**Finding the shear strain between [001] and [110] that gives MgO (rock salt) a set band gap**

At which shear strain between [001] and [110] does the band gap of MgO (rock salt) come to 5.63 eV, within 0.01 eV? We find out with r2SCAN in the unnamed plane-wave code. Our data set gives results at 0, +1.5, +3 and +4.5 % only.

We start at 0 %. The result is 5.68 eV. The first run used a setting at one end of the range and gave a value that is too high. Only settings on one side remain. The next run therefore uses +1.5 %, which gives 5.62 eV. This lies within the tolerance of the target, so the search ends. We interpolate between the runs. Exactly 5.63 eV comes at about +1.25 %.